# Matching a wanted maximum zone-centre phonon frequency without LO shift within crystals that contain strontium

Which of 12 crystals that contain strontium has a maximum zone-centre phonon frequency without LO shift of 334.0 cm⁻¹, within 30.0 cm⁻¹? The maximum zone-centre phonon frequency without LO shift is computed one candidate at a time with PET-OMAD-S in UPET.

For all candidates the mean atomic mass is known already:

```
candidate                  mean atomic mass (u)
SrTlHg2 (Heusler)                         173.3
Sr2IN (R-3m)                               79.0
SrZrO3 (cubic perovskite)                  45.4
SrIn2H2 (P-3m1)                            63.9
RbSr2AsI2 (P-6m2)                          98.2
SrMg4Si3 (P4/mmm)                          33.6
SrAg2Si2 (I4/mmm)                          71.9
BaSrAsI (R3m)                             106.7
SrGa2 (P6/mmm)                             75.7
SrNiCl6 (R-3m)                             44.9
SrH2 (fluorite)                            29.9
SrTaP2Cl (Ima2)                            73.2
```

Earlier results for crystals that contain strontium show that a higher mean atomic mass mostly goes with a lower maximum zone-centre phonon frequency without LO shift, which guides the choice here.

1. The first candidate is SrTaP2Cl, with a maximum zone-centre phonon frequency without LO shift of 537.3 cm⁻¹.
2. Too high. A higher mean atomic mass should help, so RbSr2AsI2 (98.2 u) comes next and yields 180.5 cm⁻¹.
3. Linear estimate: the target sits at a mean atomic mass near 87.4 u. Of the remaining candidates, Sr2IN (79.0 u) is closest, giving 317.4 cm⁻¹.

So this one matches 334.0 cm⁻¹, and the search ends here.